Which of 12 crystals of space group Amm2 has an effective electron mass of 0.679 mₑ, within 0.020 mₑ, is examined here with PBEsol in the unnamed plane-wave code, the effective electron mass being calculated for one candidate at a time. Earlier calculations provide the band gap for each candidate, as summarized below.

```
candidate,band gap (eV)
Ba2TiSnO6,2.3
Sr2ZrPbO6,0.9
Sr2ZrGeO6,2.4
KScZr2O6,3.5
Ag5PS4Cl2,1.3
ZrHfSn2Pb4O12,2.3
Hf3Ge3N4O6,1.0
Al4Sb3As,0.5
Sr2ZrSnO6,2.7
WMoO6,1.3
Ba2ZrTiO6,2.8
BaSrZr2O6,3.3
```

For crystals of space group Amm2, it is known from earlier results that the effective electron mass is mostly larger where the band gap is larger. This relation served as a guide in the search. Calculation of Sr2ZrPbO6 as the first candidate yields 0.274 mₑ. To raise the result, a crystal with a larger band gap is selected: Ba2TiSnO6 (2.3 eV). Its calculation yields 0.419 mₑ. This result is too low, so a crystal with a larger band gap is taken next: Ba2ZrTiO6, with a band gap of 2.8 eV. It gives 0.668 mₑ. This crystal is therefore the one that was sought, and the search was concluded after three runs.